### TaP (I4_1md): finding the share of P replaced by As that gives a target shear modulus

At which share of P replaced by As does the shear modulus of TaP (I4_1md) come to 122.61 GPa, within 1.00 GPa? This is determined here by calculations with PBEsol, carried out in VASP 6.6.1. Only the settings 0, 25, 50, 75 and 100 % were available for the runs.

A first calculation at 75 % returns 110.69 GPa.

This is too low, and a single run does not show which direction to go, so a second run is made at 50 %. It gives 116.78 GPa.

According to a straight line through the previous two runs, the target lies at about 26 %. At 25 %, the setting closest to this, the calculation gives 123.09 GPa.

The result lies within the tolerance, and the search is complete after three runs.